The task: find the biaxial strain in the (001) plane at which AlIn6P7 (I-4m2) has a minimum direct gap of 0.516 eV, to within 0.020 eV. We compute with LDA in VASP. Only 0, +1.5, +3 and +4.5 % are available as settings for the runs.

The first run, at 0 %, gives 0.859 eV. The run at the extreme setting returns a value above the target. This leaves settings on one side only, and the next candidate there is +3 %. It yields 0.660 eV. Through the last two results, a straight line hits the target near +5.2 %. At +4.5 %, the nearest setting we can use, we get 0.514 eV. With this run the target 0.516 eV is met within the tolerance. The search is complete after three runs.